### Finding the pressure that gives Al2Co4Si3Ge (Cm) a chosen lattice parameter b

The question here is which pressure sets the lattice parameter b of Al2Co4Si3Ge (Cm) to 3.85 Å, within 0.01 Å, and we answer it with PET-OMat-S calculations in UPET. Calculations are possible at 0, 5, 10 and 15 GPa and at no intermediate or further settings.

At 0 GPa, the first run yields 3.97 Å. The current result is too high. It is known that pressure usually shortens the lattice parameters. The search accordingly steps to 5 GPa, where the value becomes 3.93 Å. From a linear estimate through the last two runs, the target lies at about 15.0 GPa. The closest setting we can use is 15 GPa, which gives 3.86 Å. This is close enough to the target of 3.85 Å, which ends the search after three runs.